The goal is a Young's modulus of 144 GPa, within 7 GPa, among 15 crystals that contain silver. Each candidate is calculated in turn, using r2SCAN in the unnamed code.

For each candidate, the formation energy from earlier calculations is as follows.

| candidate | formation energy (eV/atom) |
|---|---|
| YAg2B2C (I4/mmm) | -0.1353 |
| Li3Ag5O4 (C2/m) | -0.7821 |
| LiAg7 (Fm-3m) | -0.0567 |
| Li4CuAg3S4 (I-42m) | -0.7921 |
| CdAg2PbTeS3 (Cm) | -0.3042 |
| Sc3AgN (Pm-3m) | -1.0071 |
| In2AgBiSe2 (I-4m2) | -0.3242 |
| Cu2AgRu (P3m1) | 0.2969 |
| AlGaAg2S4 (I-4) | -0.7929 |
| AgRh3 (P4/mmm) | 0.1343 |
| Ag2AuSn (P-6m2) | 0.1029 |
| AlAg (R-3m) | -0.0176 |
| Ca2AlAgTe4 (I-42m) | -0.9980 |
| Cu3AgO2 (R-3m) | -0.4382 |
| Ta3AgPtW3 (Pmmm) | 0.0718 |

For crystals that contain silver, earlier results mostly pair a higher formation energy with a higher Young's modulus. Candidates are picked with this in mind.

The first candidate is CdAg2PbTeS3, with a Young's modulus of 35 GPa. Below target, so we choose a higher formation energy. Cu2AgRu (0.2969 eV/atom) gives 145 GPa. That matches the target of 144 GPa, and the search among crystals stops here.